### Screening crystals of space group C2/m for a wanted band gap

The question is which of 10 crystals of space group C2/m reaches a band gap of 2.5 eV, to within 0.1 eV. Each candidate is calculated in turn using WC in GPAW. All structures used here had first been relaxed with PBE.

The candidates and their known mean atomic masses are listed in the table.

```
candidate	mean atomic mass (u)
MgGeO3	28.99
In2Ag3Sn2	112.95
Mg3Zn2Be3S8	30.45
Si3SnO8	27.58
In2Au3Sn2	151.14
MgTiO3	24.03
In2Cu3Sn2	93.96
SiGe4	63.72
Zn2P2O7	27.70
Co2Rh	73.59
```

The choice was guided by earlier results for crystals of space group C2/m, among which those with a higher mean atomic mass mostly have a smaller band gap.

The first calculation, for MgTiO3, gives 3.4 eV. The result is above the target, so we choose a crystal with a higher mean atomic mass, namely SiGe4 (63.72 u). It gives 0.2 eV. The last two results give a linear estimate of about 35.19 u for the mean atomic mass. Among the candidates left, Mg3Zn2Be3S8 is closest with 30.45 u, and its result is 1.0 eV. Too low, so a crystal with a lower mean atomic mass is tried: Si3SnO8, at 27.58 u, which gives 3.0 eV. This is too high, so a crystal with a higher mean atomic mass is next: MgGeO3, whose mean atomic mass is 28.99 u. It gives 2.5 eV. The search stopped here, since this crystal gives the required value within the tolerance.